Adjusting the biaxial strain in the (001) plane to reach a set volume per atom in Rb2S (antifluorite)

To establish the biaxial strain in the (001) plane that gives Rb2S (antifluorite) a volume per atom of 38.006 Å³ (tolerance 0.080 Å³), a series of PBE calculations was performed with Quantum ESPRESSO 7.5. Runs are available at -3, -2, -1 and 0 % and at no other settings.

We began at 0 %, which yielded 39.574 Å³.

It is known that stretching a crystal usually gives it more volume. With the current value too high, the search moved to -2 %, where the result was 38.514 Å³.

The last two results, joined by a straight line, point to about -3.0 %. A calculation at the nearest available setting, -3 %, gave 37.994 Å³.

The result is within the tolerance, and no further runs were needed. In total the search took three runs.